### Locating the pressure at which Rh (fcc) attains a target density of states near the Fermi level

The aim is to find the pressure that brings the density of states near the Fermi level of Rh (fcc) to 1.262 states/eV per atom with a tolerance of 0.005 states/eV per atom. Calculations are carried out at the PBEsol level in Quantum ESPRESSO. Runs are available exclusively at 0, 3, 6 and 12 GPa, and no intermediate settings were examined.

The search begins at 0 GPa, where the value is 1.272 states/eV per atom.

With the extreme setting yielding an excessive value in the first run, the remaining candidates all lie on a single side. The subsequent calculation at 6 GPa returns 1.228 states/eV per atom.

With the target bracketed by 0 GPa and 6 GPa, the next calculation is performed at 3 GPa, giving 1.249 states/eV per atom.

The search terminates without success. The settings 0 GPa and 3 GPa, which are neighbours in the available range, bracket 1.262 states/eV per atom without either meeting the tolerance. Of these, 0 GPa comes closest, with 1.272 states/eV per atom, and linear interpolation suggests approximately 1.3 GPa.

For reference, the complete set of runs is given below in order of execution.

| pressure (GPa) | DOS within 0.2 eV of the Fermi level (states/eV per atom) |
|---|---|
| 0 | 1.272 |
| 6 | 1.228 |
| 3 | 1.249 |